# Looking through crystals of space group Fd-3m for a target volume per atom

You wanted to know which of the 9 crystals of space group Fd-3m has a volume per atom of 11.37 Å³, within 1.00 Å³. Since the volume per atom has to be calculated for one candidate at a time, I ran them one after another with PBE in the unnamed plane-wave code. The mean atomic mass was known beforehand for all candidates, and I have listed it in the table below.

| candidate | mean atomic mass (u) |
|---|---|
| CsSe | 105.94 |
| Pt | 195.08 |
| NaSr | 55.30 |
| Be2H3 | 4.21 |
| Ru | 101.07 |
| CuO2 | 31.85 |
| MgI | 75.60 |
| AlN | 20.49 |
| MoGe | 84.29 |

Earlier results for crystals of space group Fd-3m show that those with a higher mean atomic mass mostly have a larger volume per atom, and I used this to guide the choice.

My first choice was CsSe, and its volume per atom turned out to be 38.11 Å³.

This was too high, which called for a lower mean atomic mass. I chose Be2H3 at 4.21 u, and the result was 5.64 Å³.

On a straight line through the previous two points the target falls at a mean atomic mass of about 22.16 u. Taking the nearest candidate left, AlN (20.49 u), gave 11.27 Å³.

This is therefore the crystal the search was meant to find, reached after three runs.